What biaxial strain in the (001) plane gives BiO2 (C2/c) the volume per atom we want?

At which biaxial strain in the (001) plane does the volume per atom of BiO2 (C2/c) reach 14.378 Å³, give or take 0.020 Å³? Calculations with PBEsol in VASP can answer that. Only 0, +1, +2 and +3 % are available as settings for the runs.

A first calculation at 0 % yields 14.121 Å³.

The value so far is too low. Since stretching a crystal usually gives it more volume, the next setting to try is +1 %, which gives 14.249 Å³.

Drawing a straight line through the last two results puts the target near +2.0 %. We take +2 %, the closest setting on offer, and get 14.382 Å³.

With this result inside the tolerance, the search is complete after three runs.